### Searching crystals that contain cadmium for a target minimum optical phonon frequency

We search 9 crystals that contain cadmium for a minimum optical phonon frequency of 25.66 cm⁻¹ within 4.00 cm⁻¹, computing one candidate at a time with PBE in VASP.

The following table shows, for each candidate, the volume per atom that earlier calculations report.

| candidate | structure | volume per atom (Å³) |
|---|---|---|
| CdHg3SeS3 | Amm2 | 27.71 |
| Mg3CdO4 | Pm-3m | 10.95 |
| CdPb2S3 | P-3m1 | 24.86 |
| Zn2CdNi | P4/mmm | 15.36 |
| CdAs2 | Pna2_1 | 28.55 |
| SrCd2P2 | P-3m1 | 24.37 |
| ZnCd2HgTe4 | P3m1 | 34.71 |
| MgCdC2O6 | R-3 | 10.75 |
| Cd4Te3Se | P-43m | 34.57 |

Past results for crystals that contain cadmium guide the search. In these crystals a larger volume per atom mostly means a lower minimum optical phonon frequency.

You start with CdAs2, which gives 40.90 cm⁻¹.

That is too high, so the next candidate has a larger volume per atom: Cd4Te3Se, with 34.57 Å³. It gives 37.32 cm⁻¹.

The value is too high. Next is ZnCd2HgTe4, whose volume per atom of 34.71 Å³ is larger, and the result is 18.98 cm⁻¹.

After three runs, the search stops. The results and the search rule put the volume per atom of the wanted crystal between 34.57 Å³ and 34.71 Å³. No untried candidate falls in this window, so the search returns no crystal. Of all results, ZnCd2HgTe4 comes closest, with 18.98 cm⁻¹.